A search was made for the pressure that brought the lattice parameter a of SrHfAl2O6 (R32) to 5.253 Å, within 0.006 Å, using calculations with SevenNet-l3i5 in SevenNet. Only the settings 0, 4, 8 and 16 GPa were accessible to the calculations.

The initial setting was 0 GPa, for which 5.289 Å was obtained. The current value was too high, and because pressure usually shortens the lattice parameters, the search turned to the side this implied. At 8 GPa the result was 5.225 Å. A linear estimate put the target at approximately 4.5 GPa. The closest setting that could be used was 4 GPa, where the result was 5.255 Å. This value satisfied the tolerance set for the target, and the search finished after three runs in total.